For K (bcc), we look for the share of K replaced by Na at which the volume per atom equals 60.238 Å³ to within 1.000 Å³. Each run uses PBEsol in VASP. The available runs cover 25, 50, 75 and 100 % and no other settings.

A first run at 50 % yields 51.914 Å³.

The first value is too low, and one point gives no direction. The run at 100 % returns 35.857 Å³.

Drawing a straight line through the last two points gives about 24 %. The nearest setting we can use, 25 %, yields 60.440 Å³.

With this, the target is met and the search is complete.